# MgZnO2 (P3m1): setting the uniaxial stress through the choice of strain along [0001] under uniaxial stress

The aim was a uniaxial stress of -0.89 GPa for MgZnO2 (P3m1), to within 0.10 GPa, by adjusting the strain along [0001] under uniaxial stress. The calculations used rigid-ion Morse in LAMMPS. Please keep in mind that only -1.5, -0.75, +0.75 and +1.5 % can be computed. Intermediate settings are not accessible.

At +0.75 %, the calculation gives 0.59 GPa.

At this point the result is too high. It is known that more stretching needs more tensile stress, so the search moves to -1.5 %. This gives -0.86 GPa. With the result inside the tolerance, the search stops at this point.